# Worked example: the strain along [11-20] under uniaxial stress at which Y (hcp) reaches a given transverse strain

Worked exercise: using r2SCAN in VASP 6.6.1, determine the strain along [11-20] under uniaxial stress for which the transverse strain of Y (hcp) equals −0.180 % to within 0.040 %. The settings at which a run can be made are -1.5, -0.75, +0.75 and +1.5 %, and none besides.

Starting at +1.5 %, the result is −0.376 %. As the current value is too low and a crystal that is stretched in one direction usually shrinks across it, the search moves to −0.75 %. This gives 0.191 %. The straight line through the last pair of points crosses the target at about +0.72 %, so the next run is at +0.75 %, the nearest setting. It yields −0.188 %. That result is close enough to the target of −0.180 %, and the search ends after three runs.